For BaIBr (half-Heusler), I'm looking for the pressure that gives a minimum optical phonon frequency of 125 cm⁻¹ ± 2 cm⁻¹, using MACE-MPA-0+D3(BJ) in MACE. Calculations were possible at 0, 2, 4 and 8 GPa, and at no other settings.

At 0 GPa the result is 83 cm⁻¹.

First run: an extreme setting, and the value is too low. There is nothing further out in that direction, so the search moves the other way. 2 GPa gives 95 cm⁻¹.

The last two runs, joined by a straight line, hit the target at roughly 7.0 GPa. 8 GPa is the nearest setting I can use, and it gives 124 cm⁻¹.

This one is inside the tolerance, and the search ends with three runs.